Problem: determine the share of Se replaced by Te that gives ZnHgSeS (P3m1) a density of 6.281 g/cm³ ± 0.004 g/cm³. Method: PBE, as run in GPAW. Runs can be carried out at 0, 25, 50, 75 and 100 %, and at no other setting.

The search starts at 25 %. The result there is 6.243 g/cm³. The result falls short of the target, but from one run alone the direction of change is unknown. A second run at 0 % gives 6.214 g/cm³. From a linear estimate based on the last two runs, the target should be reached at roughly 58 %. The nearest available setting is 50 %, so the next run is made there. It gives 6.264 g/cm³. The last two results, joined by a straight line, meet the target at about 67 %. At 75 %, the available setting closest to this, the result is 6.281 g/cm³. This is within the tolerance, so the search ends.